For Ag (fcc), we look for the pressure that gives a Fermi velocity of 14.33 ×10⁵ m/s, to within 0.01 ×10⁵ m/s. Each run is a PBEsol calculation in GPAW 26.7.0. Only the settings 0, 2, 4 and 6 GPa are open to calculation, and no values in between can be tried.

Starting at 6 GPa, we find 14.40 ×10⁵ m/s. Starting at an end of the range gave a value that was too high. That leaves a single direction to search in, and the next choice is 2 GPa. It yields 14.26 ×10⁵ m/s.

The last two points, joined by a straight line, reach the target at about 4.0 GPa. At 4 GPa, the nearest setting, the result is 14.33 ×10⁵ m/s. We have our answer: 4 GPa, giving 14.33 ×10⁵ m/s. It took three runs to get there.